Among 11 crystals of space group Cmmm that contain sulfur, the one with a volume per atom of 17.89 Å³ is to be found, to within 0.80 Å³. The candidates are calculated one at a time in VASP with PBE.

Before the search is started, the mean atomic mass is known for every candidate, as shown below.

```json
[
  {"candidate": "Ge2Sb2S", "mean atomic mass (u)": 84.17},
  {"candidate": "Dy3GaS2", "mean atomic mass (u)": 103.56},
  {"candidate": "MoS2", "mean atomic mass (u)": 53.36},
  {"candidate": "BeS4", "mean atomic mass (u)": 27.45},
  {"candidate": "Be3Te2S", "mean atomic mass (u)": 52.38},
  {"candidate": "Sn3TeS2", "mean atomic mass (u)": 91.31},
  {"candidate": "ScS", "mean atomic mass (u)": 38.51},
  {"candidate": "ZnCdSe4S2", "mean atomic mass (u)": 69.72},
  {"candidate": "MgCd4S3", "mean atomic mass (u)": 71.27},
  {"candidate": "BeCd2S3", "mean atomic mass (u)": 55.00},
  {"candidate": "Mg2BeS3", "mean atomic mass (u)": 25.63}
]
```

In earlier results for crystals of space group Cmmm that contain sulfur, crystals with a higher mean atomic mass mostly showed a larger volume per atom. Candidates are therefore picked with this trend in mind.

The first candidate is Sn3TeS2, for which a volume per atom of 31.06 Å³ is obtained. The value is too high. The next candidate is therefore MoS2, whose mean atomic mass of 53.36 u is lower, and 19.01 Å³ is found for it. If a straight line is drawn through the last two results, the target is expected at a mean atomic mass of about 49.83 u. The closest candidate left is Be3Te2S (52.38 u), for which 18.30 Å³ is obtained. The crystal that was sought has thus been found.